## Solution sheet: biaxial strain in the (0001) plane and the band gap of RbBrO3 (R3m)

Goal: the biaxial strain in the (0001) plane where RbBrO3 (R3m)'s band gap comes to 3.76 eV, within 0.01 eV. Calculations are done with PBEsol in VASP. We can run the calculation at -1, -0.5, 0, +0.5 and +1 % only.

We begin at 0 % and get 3.70 eV. Too low, and one run gives no direction. A second run follows at -1 %. It gives 3.65 eV. A straight line through the last two runs reaches the target at about +1.20 %. The nearest available setting is +1 %. It gives 3.76 eV. This is within the tolerance of the target value. We stop here after three runs.